The question is at which share of Ga replaced by Al the Grüneisen parameter of GaP (zinc blende) reaches 0.530, within 0.010. I answered it with PET-OMAD-S calculations in UPET. I can only run the calculations at 0, 25, 50, 75 and 100 %, so the answer has to come from one of those settings.

My first run was at 0 %, which gives 0.631. With the first run placed at one end of the range of settings and its result too high, all remaining candidates lie on a single side. Among them, 50 % comes next, and it gives 0.526. Since this is within the tolerance, I ended the search here.